We look for the pressure that brings the Drude plasma energy of Pb (fcc) to 9.74 eV, with a tolerance of 0.02 eV, using LDA calculations in FLEUR. Structural relaxation was done beforehand, with PBEsol. Calculations can only be run at the following settings: 0, 1, 2 and 3 GPa.

A first run at 0 GPa yields 9.41 eV. At the extreme setting the value is too low. With no setting further out to try, the search has to continue on the opposite side, and 1 GPa is the next candidate. Its result is 9.59 eV. A linear estimate from the last two runs puts the target at about 1.8 GPa. The nearest setting we can use is 2 GPa, giving 9.74 eV. The target of 9.74 eV is met within the tolerance, and the search ends here.